## Finding a crystal with a target mean nearest-neighbour distance among crystals that contain platinum

Candidate by candidate, PBEsol calculations in the unnamed code test 16 crystals that contain platinum for a mean nearest-neighbour distance within 0.020 Å of 1.975 Å.

The mean atomic mass of every candidate is already known, as the table below lists.

| candidate | mean atomic mass (u) |
|---|---|
| CoPtSiGe (Pmn2_1) | 88.7 |
| PtRu2W (Heusler) | 145.3 |
| TiCuPtW (P4mm) | 122.6 |
| PtSn (P6/mmm) | 156.9 |
| TiAlCoPt (P4mm) | 82.2 |
| PtSb (NiAs type) | 158.4 |
| TiZnPt2 (Heusler) | 125.9 |
| CrPtO2 (C2/m) | 69.8 |
| Pd5Pt3Si4Ge4 (Pm) | 95.0 |
| Pt3Mo (I4/mmm) | 170.3 |
| Co4NiAg2Pt (P4/mmm) | 88.2 |
| Al2NiPt (I4/mmm) | 76.9 |
| PtWMo2 (P4/mmm) | 142.7 |
| VPt3 (Cu3Au type) | 159.0 |
| Pt7Ir (Cmmm) | 194.7 |
| Ti2Co3Pt3 (R-3m) | 107.2 |

For crystals that contain platinum, earlier results link the two properties: where the mean atomic mass is higher, the mean nearest-neighbour distance is mostly larger too. That pattern steers the search.

The first candidate is VPt3, and its mean nearest-neighbour distance comes out at 2.736 Å. Too high. We turn to Al2NiPt, whose mean atomic mass is lower at 76.9 u, and obtain 2.526 Å. Since the value lies above the target, we choose CrPtO2 for its lower mean atomic mass, 69.8 u. Its result is 1.966 Å. This is the crystal the search is after, found after three runs.